**Finding the pressure that gives Al2GaPtRu2 (Cmmm) a chosen volume per atom**

At what pressure does the volume per atom of Al2GaPtRu2 (Cmmm) come to 13.763 Å³, give or take 0.030 Å³? This search answers the question with PBE calculations run in the unnamed plane-wave code. Runs are available at 0, 2.5, 5, 7.5 and 10 GPa and at no other settings.

The search opens with a run at 0 GPa, which gives 13.932 Å³. The value obtained so far is too high. Since pressure lowers the volume per atom, the next run uses 5 GPa, which gives 13.607 Å³. Fitting a straight line through the last two runs, we expect the target near 2.6 GPa. The closest setting available is 2.5 GPa, and there the result is 13.764 Å³. With this result inside the tolerance, we stop after three runs.